### Which of the indium-doped crystals has the wanted maximum gap near the Fermi level

There are 11 indium-doped crystals to choose from. We look for one with a maximum gap near the Fermi level of 1.6 eV, within 0.1 eV, calculating one candidate at a time with GFN1-xTB in tblite 0.8.0. Previous calculations supply the distance to the site's neighbours for all candidates. They are listed below.

| candidate | crystal structure | defect | mean distance to neighbours (Å) |
|---|---|---|---|
| SiC3 | P3m1 | In-doped, cell of 36 atoms | 2.0981 |
| WS2 | – | In-doped, sheet, cell of 36 atoms | 2.5927 |
| GeC | R3m | In-doped, cell of 30 atoms | 2.2099 |
| WMoS4 | P-6m2 | In-doped, +3% biaxial strain in the (0001) plane, cell of 24 atoms | 2.5277 |
| BP | zinc blende | In-doped, cell of 54 atoms | 2.3825 |
| Si5SnC6 | P3m1 | In-doped, cell of 36 atoms | 2.2234 |
| Si4SnC5 | I-4m2 | In-doped, cell of 50 atoms | 2.1981 |
| Si7SnC8 | F-43m | In-doped, cell of 32 atoms | 2.2306 |
| TiO2 | P4_2/mnm | In-doped, +1.2% biaxial strain in the (001) plane, cell of 24 atoms | 2.1520 |
| Si | I4_1/amd | In-doped, +1% biaxial strain in the (001) plane, cell of 54 atoms | 2.6604 |
| GeSiC2 | R3m | In-doped, cell of 28 atoms | 2.2463 |

Among indium-doped crystals, a larger distance to the site's neighbours has in earlier results mostly gone together with a smaller maximum gap near the Fermi level. The search draws on this tendency. For In-doped GeC, the first candidate, the calculation yields 2.9 eV. The next candidate, In-doped WMoS4, has a larger distance to the site's neighbours of 2.5277 Å, since the last result was too high. It gives 0.8 eV. The straight line through the previous two results points to a distance to the site's neighbours of about 2.4066 Å. The nearest candidate left is In-doped BP, whose distance to the site's neighbours is 2.3825 Å. The result is 1.6 eV. The tolerance is satisfied. The search ends with this crystal.